To find out which number of layers brought the band gap of CdCl2 (R-3m) to 5.24 eV (within 0.02 eV), I did a series of calculations in GPAW with HSE06@PBE. I used structures that had been relaxed beforehand with PBE+D3(BJ). Runs were possible at 1, 2, 3 and 5 layers and at no other settings.

I started at 2 layers, which gave 5.03 eV. Too low, and one point was not enough to know the direction. A second run at 1 layer gave 5.25 eV. At 1 layer the result was 5.25 eV, which met the target of 5.24 eV. That made two runs altogether.